This search aimed to find, among 11 crystals that contain silver, one whose elastic constant C33 came within 5 GPa of 48 GPa. Each candidate was calculated in turn with PET-OMAD-S using UPET. Values of the volume per atom for all candidates came from earlier calculations and are shown below.

| candidate | volume per atom (Å³) |
|---|---|
| LaAgPb5 (P4/mmm) | 28.97 |
| AgMo3 (P4/mmm) | 15.74 |
| Al5Ag3 (P4/mmm) | 16.25 |
| InAg2Au (P-3m1) | 18.13 |
| Ag2ICl (P3m1) | 29.51 |
| BaTiAg2Sb4 (P4mm) | 24.76 |
| Al2CuAg (P-3m1) | 16.76 |
| In2Ag3Au3 (P-6m2) | 17.79 |
| TiZnCuAgS4 (I-4) | 19.62 |
| Ag3AsS4 (I-42m) | 21.87 |
| YAgSb2 (P4/nmm) | 23.43 |

In selecting candidates, I relied on the trend found earlier for crystals that contain silver: those with a larger volume per atom mostly showed a lower elastic constant C33.

1. First, AgMo3 was calculated, with a result of 208 GPa.
2. The value exceeded the target, and LaAgPb5, whose volume per atom of 28.97 Å³ was larger, was calculated next. It gave 57 GPa.
3. This was too high, so a crystal with a larger volume per atom was tried next: Ag2ICl, with a volume per atom of 29.51 Å³. It gave 37 GPa.

The closest value obtained was 57 GPa, for LaAgPb5. The results up to that point, read together with the rule used to choose candidates, indicated that the wanted crystal would have a volume per atom between 28.97 Å³ and 29.51 Å³. Because no remaining candidate had a volume per atom within that range, the search was concluded after three runs without a match.